Aim: find which of 13 crystals that contain potassium has a formation energy of -1.2126 eV/atom, within 0.1000 eV/atom. The formation energy is calculated with PBEsol in VASP, one candidate at a time. Table: volume per atom for each candidate, from earlier calculations.

```
candidate,structure,volume per atom (Å³)
KLi3PbO4,P-1,12.325
K4ZnAs2,R-3m,35.644
KHf2TiO6,Amm2,13.504
KGaS2,I-42d,24.727
K2Ag2TeSe,P4mm,27.239
KYTi2O6,P4/mmm,11.429
KBe2BH2O3,R32,11.145
K4HCl3,Pm-3m,29.326
K3Br2Cl,P3m1,33.661
K3Li5S4,P-43m,22.580
CsKY2Cd2N4,I-42m,23.064
KBiO3,R-3c,14.734
K2Au3,Immm,26.418
```

Earlier data on crystals that contain potassium: volume per atom and formation energy mostly rise together. So a larger volume per atom points to a higher formation energy. This guides the selection.

Run 1 is for KGaS2. It gives -1.0221 eV/atom. This is too high. The next choice is CsKY2Cd2N4, whose volume per atom is smaller, at 23.064 Å³. It gives -0.4175 eV/atom. CsKY2Cd2N4 moved the value away from the target, against the rule of thumb. The volume per atom alone does not decide the result. The search continues. Since the value exceeds the target, we turn to a crystal with a smaller volume per atom, KHf2TiO6 (13.504 Å³). Its result is -2.9726 eV/atom. A straight line through the last two results puts the target at a volume per atom of about 20.089 Å³. Of the candidates left, K3Li5S4 comes nearest with 22.580 Å³, and it gives -1.0335 eV/atom. The last result is too high, so the search moves to a smaller volume per atom. KBiO3 (14.734 Å³) gives -1.1839 eV/atom. It meets the target of -1.2126 eV/atom within the tolerance. The search stops after five runs.